### Selecting from crystals of space group P4/mmm by their densities

Which of 12 crystals of space group P4/mmm has a density of 5.798 g/cm³, within 0.300 g/cm³? To answer this, PBEsol calculations are run in the unnamed code on one candidate after another. For all candidates the mean atomic mass is available in advance, as shown below.

```
candidate	mean atomic mass (u)
ScAlBi2O6	58.59
Zn3InSe3S	72.49
LaCd2Ru2B	96.11
ScVPb2O6	60.63
NaBiS2	74.02
TaCo2Ag	101.67
ScGaN2	35.67
PtWMo2	142.71
Ba2NbAlO6	49.05
BaAgO2	69.30
ZrSF2	40.32
HfGe2SnO6	53.85
```

Earlier results suggest a useful rule for crystals of space group P4/mmm: where the mean atomic mass is higher, the density is mostly higher as well. The search followed this rule in choosing candidates.

As a starting point, Zn3InSe3S is calculated, giving a density of 6.279 g/cm³.

Since the result lies above the target, the next candidate should have a lower mean atomic mass. This is BaAgO2, with 69.30 u, and its calculation gives 7.070 g/cm³.

With BaAgO2, the result moved in the direction opposite to the one suggested by the mean atomic mass. The rule of thumb is thus only approximate, and the search proceeds. With the result too high, ScAlBi2O6 is chosen next for its lower mean atomic mass of 58.59 u. It gives 8.296 g/cm³.

Against the rule of thumb, ScAlBi2O6 lies further from the target than the previous candidate. Evidently the mean atomic mass is not all that counts, and further candidates are considered. Since the result lies above the target, the next candidate should have a lower mean atomic mass. This is ScGaN2, with 35.67 u, and its calculation gives 5.682 g/cm³.

This crystal is therefore the one that was sought, found after four runs.